Among 10 crystals of space group I-4m2, we look for one with an effective electron mass of 0.27 mₑ, within 0.03 mₑ. The effective electron mass is calculated with PBE using SIESTA, for one candidate after another. The crystal structures were relaxed beforehand with PBEsol, a different method from the one used for these values.

The following table shows the band gap of the candidates, as found in earlier calculations.

```
candidate   band gap (eV)
AlB2PN2              1.00
ZrTi2GeO8            1.70
ZrHfC2O8             4.22
YSc2AlN4             0.37
YSc2GaN4             0.59
SiGeO4               3.29
LaTaGe2O8            3.03
AlGa2As3             0.91
LaTaSiGeO8           3.08
YSc2InN4             0.71
```

Since earlier results for crystals of space group I-4m2 show that a larger band gap mostly goes with a larger effective electron mass, we can use the band gap to guide the choice.

The first candidate is ZrHfC2O8, with an effective electron mass of 1.70 mₑ.

This is above the target. A smaller band gap should help. YSc2AlN4 has a band gap of 0.37 eV, and its result is 0.21 mₑ.

A linear estimate from the two most recent results suggests a band gap of roughly 0.53 eV. The closest candidate left is YSc2GaN4, at 0.59 eV, which yields 0.26 mₑ.

This matches the target within the tolerance, so this crystal is the one we were looking for.